The task is set for MgGeO3 (C2/c). At which pressure does its band gap come to 2.58 eV, within 0.01 eV? Calculations with PBE in GPAW are used to answer this. Calculations can be carried out at 0, 1.5, 3, 4.5 and 6 GPa, and at no other settings.

At 0 GPa, a first value of 2.43 eV is obtained. Too low a value was returned by the first run. That run had been made at an extreme setting. For this reason the remaining candidates all lie on one side, and 1.5 GPa is taken next. The result is 2.46 eV.

By a linear estimate, about 7.5 GPa is needed. This is rounded to 6 GPa. There, 2.58 eV is obtained. This lies within the tolerance of the target. The search is finished after three runs.